### Locating the biaxial strain in the (11-20) plane at which Zn7CdTe2S6 (P3m1) attains a required volume per atom

We sought the biaxial strain in the (11-20) plane at which the volume per atom of Zn7CdTe2S6 (P3m1) reaches 23.13 Å³, within 0.02 Å³, using Stillinger-Weber calculations in LAMMPS. Runs are available at 0, +0.5, +1 and +1.5 % and at no other settings.

At 0 %, the calculated value is 22.73 Å³. Given that stretching a crystal usually gives it more volume, and that the value found so far is too low, the search continues at +0.5 %. The result there is 22.87 Å³. A straight line through the last two runs reaches the target at about +1.43 %. The nearest available setting is +1.5 %, which gives 23.14 Å³. This lies within the tolerance, and the search ends here.

All runs described above are summarised below, in the order in which they were performed.

```
strain (%)  volume per atom (Å³)
0                          22.73
0.5                        22.87
1.5                        23.14
```